The question is which of 16 crystals of space group Fm-3m has a maximum zone-centre phonon frequency without LO shift of 305.3 cm⁻¹, within 30.0 cm⁻¹. The maximum zone-centre phonon frequency without LO shift is calculated with PET-OMat-S in UPET, one candidate at a time. From earlier calculations, the mean nearest-neighbour distance of each candidate is already known:

\begin{tabular}{lr}
\hline
candidate & mean nearest-neighbour distance (Å) \\
\hline
Ba2TiMoO6 & 2.1824 \\
FeAu7 & 2.9104 \\
Ba2TaInO6 & 2.2182 \\
WMoO6 & 1.9105 \\
CrAu7 & 2.9196 \\
NiAu7 & 2.8915 \\
Li2ScInI6 & 3.2179 \\
BaMnF6 & 1.9358 \\
CaMnF6 & 1.8913 \\
ThGa12 & 2.4989 \\
La2MnFeO6 & 2.1215 \\
Ir7W & 2.7463 \\
ThC12 & 1.5245 \\
Au7Pt & 2.9186 \\
Sr2TiSnO6 & 2.1527 \\
CaWPb2O6 & 2.1828 \\
\hline
\end{tabular}

Among crystals of space group Fm-3m, a larger mean nearest-neighbour distance mostly goes with a lower maximum zone-centre phonon frequency without LO shift, at least in earlier results. That is a useful guide here.

Starting with CaWPb2O6, the result is 825.9 cm⁻¹. With the last result too high, CrAu7 follows (mean nearest-neighbour distance 2.9196 Å, which is larger), and it gives 165.5 cm⁻¹. Based on a straight line through the previous two results, a mean nearest-neighbour distance of about 2.7636 Å should do it. That makes Ir7W (2.7463 Å) the best choice left, and it gives 192.1 cm⁻¹. Too low. Moving to a smaller mean nearest-neighbour distance, the next candidate is ThGa12 at 2.4989 Å, giving 297.3 cm⁻¹. This crystal matches 305.3 cm⁻¹ within tolerance, which ends the search.